Finding the biaxial strain in its plane at which ZrMo2O8 (single layer) reaches a target film height

In this protocol the biaxial strain in its plane is varied until the film height of ZrMo2O8 (single layer), calculated with r2SCAN in VASP, matches 6.90 Å within 0.01 Å. Only the settings 0, +0.5, +1 and +2 % are admissible in the runs, which means that the search proceeds over these values alone.

Starting at 0 %, we obtain 6.94 Å. The extreme setting used in the first run produced a value that was too high, which leaves only one side of the range open. The run with +1 % follows and gives 6.86 Å. From a straight line through the last two points, the target should lie at about +0.50 %. The closest setting that can be used is +0.5 %, which yields 6.90 Å. The result therefore agrees with the target of 6.90 Å within the tolerance, and no further runs are needed.